**The Fermi velocity of WMoSiC (Pmm2) as a function of biaxial strain in the (100) plane**

For WMoSiC (Pmm2), we seek the biaxial strain in the (100) plane at which the Fermi velocity equals 3.98 ×10⁵ m/s within 0.01 ×10⁵ m/s, using LDA calculations in GPAW. For reference, the available settings are -0.5, 0, +0.5 and +1 %, and no others.

The first run, at −0.5 %, gives 4.13 ×10⁵ m/s. A value above the target at the outermost setting leaves settings on one side only. The next, 0 %, yields 4.06 ×10⁵ m/s. A straight line through the last two runs reaches the target at about +0.57 %. The nearest available setting is +0.5 %, which gives 3.98 ×10⁵ m/s. With this, the target of 3.98 ×10⁵ m/s is reached within the tolerance, and no further runs are needed.

Below, the runs described in this text are set out in the order they were done.

| strain (%) | mean Fermi velocity (×10⁵ m/s) |
|---|---|
| −0.5 | 4.13 |
| 0 | 4.06 |
| 0.5 | 3.98 |